For HfTiW2O8 (Cmm2), the biaxial strain in the (001) plane is adjusted until the strain normal to the plane comes to -0.826 %, within 0.200 %. The strain normal to the plane is calculated with PET-OMAD-S in UPET. Runs are available only at -1.5, -0.75, +0.75 and +1.5 %.

Starting at -0.75 %, the calculation gives 0.887 %. So far the result is too high. Because a crystal that is stretched in a plane usually gets thinner across it, the search moved to +0.75 %. That run gave -0.852 %. This value lies close enough to the target of -0.826 %. The search is complete.